Biaxial strain in the (0001) plane as a control of the band gap in MoTeSe (P6_3mc)

For MoTeSe (P6_3mc), we seek the biaxial strain in the (0001) plane giving a band gap of 0.484 eV, with a tolerance of 0.005 eV, from LDA calculations carried out in FLEUR MaX-R8.1. The calculations start from structures previously relaxed with PBE+D3(BJ). Calculations are available only at -1.6, -0.8, 0, +0.8 and +1.6 %.

The calculation at 0 %, the starting point, gives 0.524 eV. This is above the target, and a single run does not show which way to move, so a second run is made at +0.8 %. It gives 0.501 eV. A straight line through the last two runs reaches the target at about +1.39 %. The nearest available setting, +1.6 %, gives 0.481 eV. The result meets the target of 0.484 eV within the tolerance, ending the search after three runs.